### Finding a target maximum atomic spin moment within films with (110) faces that contain platinum

The task is to find, among 10 films with (110) faces that contain platinum, a crystal whose maximum atomic spin moment is 2.95 μB, within 0.10 μB. Each candidate is calculated in turn with PBEsol as implemented in Quantum ESPRESSO.

For each candidate, the density of states near the Fermi level from earlier calculations is given in the table below.

```
candidate	crystal structure	film	DOS within 0.2 eV of the Fermi level (states/eV per atom)
MnPtAs(110)	half-Heusler	8.4 Å	0.39
Ni2CuPt(110)	–	8 Å, Cu at the surface	1.45
MnFe3NiPt(110)	P4mm	3.6 Å	1.11
CoNiPt2(110)	Pmmm	6.4 Å	1.28
Fe2PdPt(110)	Pmmm	6.5 Å	0.85
VPtSi(110)	–	8 Å, Si at the surface	0.81
Ni4PdPt(110)	–	8 Å, Pd at the surface	1.68
FeNiPt2(110)	–	8 Å, Ni at the surface	0.83
Ni4AuPt(110)	–	8 Å, Au at the surface	1.60
Co3PdPt2(110)	–	11 Å, Pd at the surface	1.29
```

Earlier results for films with (110) faces that contain platinum show that those with a higher density of states near the Fermi level mostly have a smaller maximum atomic spin moment. This tendency guides the choice among the candidates.

Starting with MnFe3NiPt(110), we obtain a maximum atomic spin moment of 3.55 μB. Because this is too high, the search moves to Co3PdPt2(110), a crystal with a higher density of states near the Fermi level of 1.29 states/eV per atom. Its result is 2.09 μB. A linear estimate from the last two results places the target near a density of states near the Fermi level of 1.18 states/eV per atom. The closest remaining candidate is CoNiPt2(110) (1.28 states/eV per atom), which yields 2.09 μB. For the wanted crystal, the guiding rule and the computed results point to a density of states near the Fermi level in the range from 1.11 states/eV per atom to 1.28 states/eV per atom. None of the candidates not yet tried lies within that range, and so the search stops after the three runs. The nearest value we obtained was 3.55 μB, for MnFe3NiPt(110).